My aim was a crystal with an ionisation energy of 3.08 eV, within 0.08 eV, chosen from 15 films with (10-10) faces. I calculated each candidate's ionisation energy in turn with LDA in CP2K. Before these calculations, I had relaxed the crystal structures with PBE. For each candidate, the band gap is known from earlier calculations. Here are the values.

```
candidate             crystal structure              film  band gap (eV)
TiSiC2(10-10)                    P6_3mc             5.6 Å            1.0
SiC(10-10)                       P6_3mc  10.7 Å, H-capped            2.6
GaN(10-10)                     wurtzite             5.6 Å            1.8
Zn3Si2GeN6(10-10)                  P31m            14.0 Å            0.5
Mg6Te2SeS3(10-10)                  P31m            19.2 Å            2.0
ScInO3(10-10)                  P6_3/mmc            12.0 Å            1.3
Na3Sb(10-10)                   P6_3/mmc             4.6 Å            0.4
MgTe(10-10)                    wurtzite            12.0 Å            2.2
PbS(10-10)                       P6_3mc            14.2 Å            0.5
ZnO(10-10)                     wurtzite            11.4 Å            0.9
Si(10-10)                      P6_3/mmc  16.7 Å, H-capped            0.6
Ga6Sb3AsP2(10-10)                  P31m            12.5 Å            0.5
Mg2Zn3SnSe3S3(10-10)               P31m             6.0 Å            1.3
Sc2AlN3(10-10)                    P-3m1             8.1 Å            0.7
Al3In3Sb2AsP3(10-10)               P31m             6.3 Å            0.5
```

In earlier results for films with (10-10) faces, a larger band gap is mostly paired with a higher ionisation energy. I used that pattern to decide which candidate to try.

1. The first candidate is Si(10-10), and its ionisation energy comes out as 4.43 eV.
2. Since the value is too high, I chose Na3Sb(10-10), with a band gap of 0.4 eV, which is smaller. The result is 3.02 eV.

That meets the target of 3.08 eV, so this crystal is the one.